For HfC (rock salt), the pressure was sought at which the shortest interatomic distance equals 2.248 Å, within 0.004 Å. The answer was obtained from PBE calculations in the unnamed code. No runs can be made at settings other than -1, 0, 0.9, 2.1, 4.5, 9, 22.5 and 30 GPa.

At 0 GPa, the first run gave 2.326 Å. Because the result so far was too high and pressure usually brings the atoms closer together, 2.1 GPa was chosen next. It gave 2.319 Å. A linear estimate from the last two runs puts the target at about 23.40 GPa, so the nearest setting available, 22.5 GPa, was used next. It gave 2.263 Å. A straight line through the last two results gives about 27.96 GPa for the target. The nearest available setting is 30 GPa, which gave 2.246 Å. The tolerance is met by this value, so the search was concluded.